Which biaxial strain in the (0001) plane brings the volume per atom of RhRu9 (P-6m2) to 13.809 Å³, within 0.050 Å³? PBEsol calculations in Quantum ESPRESSO 7.5 are made at several settings to find out. The available settings are limited to -2.4, -1.2, 0, +1.2 and +2.4 %.

At 0 %, the first result is 13.325 Å³.

It is known that stretching a crystal usually gives it more volume. The value so far being too low, +1.2 % was chosen next and gave 13.556 Å³.

A linear estimate points to roughly +2.5 %, so the next run is at the nearest setting, +2.4 %. It gives 13.789 Å³.

The value is close enough to the target, so no further run is needed. The search took three runs.